## Locating the thickness of a film with (100) faces at which BaCdPF (P4/nmm) attains a given mean nearest-neighbour distance

At what thickness of a film with (100) faces does the mean nearest-neighbour distance of BaCdPF (P4/nmm) reach 2.6055 Å, within 0.0020 Å? We answer this with PBE calculations in the unnamed code. Runs are limited to 6.6, 8.7, 10.9 and 13.1 Å, and no intermediate settings are available.

The first run, at 6.6 Å, gives 2.5718 Å. A value that is too low at the outermost setting leaves only one direction for the search. The next run therefore used 8.7 Å, and the value obtained was 2.5827 Å. The direction was correct, but the step was not large enough, so a run at 13.1 Å follows. It yields 2.6150 Å. With the target between the values at 8.7 Å and 13.1 Å, the next setting is 10.9 Å, lying between them. The result is 2.6062 Å. The deviation from the target is now within the tolerance. In all, four runs were made.